The question addressed was which of 12 crystals of two elements would have a density of 14.86 g/cm³ with a tolerance of 0.50 g/cm³. Calculations with PW91 in VASP 6.6.1 were performed on one candidate at a time.

For all candidates, the mean atomic mass was available beforehand. The values are listed below.

\begin{tabular}{lrr}
\hline
candidate & structure & mean atomic mass (u) \\
\hline
Ti3W & P4/mmm & 81.86 \\
Ta3W & P4/mmm & 181.67 \\
FePd & P4/mmm & 81.13 \\
NaF & rock salt & 20.99 \\
Si2Sn & P6/mmm & 58.29 \\
HfCo & CsCl type & 118.71 \\
YAl3 & Fm-3m & 42.46 \\
ZrRh3 & Cu3Au type & 99.99 \\
GaRu & CsCl type & 85.40 \\
Ta2C & CdI2 type & 124.64 \\
TiW & Cmmm & 115.85 \\
TaN & rock salt & 97.48 \\
\hline
\end{tabular}

For crystals of two elements, previous results indicated that the mean atomic mass and the density mostly rose together, those with a higher mean atomic mass having a higher density. This informed the selection.

The first calculation, for NaF, yielded 2.70 g/cm³.

To raise the result, a candidate with a higher mean atomic mass was selected, namely HfCo (118.71 u). It gave 12.57 g/cm³.

A straight line through the last two results put the target at a mean atomic mass of about 141.38 u. Of the candidates left, Ta2C came nearest, at 124.64 u, and it gave 14.74 g/cm³.

The value agreed with the target of 14.86 g/cm³, so this crystal was taken as the one sought.